**Search of crystals that contain aluminium for a wanted band gap**

Here the task is to pick, out of 8 crystals that contain aluminium, one whose band gap is 1.804 eV, within 0.080 eV. Each candidate is run separately with GLLB-SC in GPAW. Before these runs, all structures were relaxed with PBEsol. Each candidate's mean atomic mass is already available and listed here.

| candidate | structure | mean atomic mass (u) |
|---|---|---|
| AlBiO3 | R3m | 57 |
| Al2InP3 | P3m1 | 44 |
| Al2InAs2P | P3m1 | 58 |
| Ga3AlAs4 | Pmm2 | 67 |
| AlCuO2 | R-3m | 31 |
| AlAs | zinc blende | 51 |
| Al3Ga2InP6 | Pm | 43 |
| Al2Ga2SbAsP2 | Cm | 57 |

For crystals that contain aluminium, earlier results suggest that a higher mean atomic mass usually comes with a smaller band gap, so the choice follows that trend. The first candidate is AlBiO3, and its band gap comes out as 5.084 eV. To bring the value down, Ga3AlAs4 is next, as its mean atomic mass is higher (67 u). The result is 1.500 eV. With the last result too low, Al2InAs2P follows (mean atomic mass 58 u, which is lower), and it gives 1.831 eV. With that, the search is over, since this crystal meets the target within tolerance.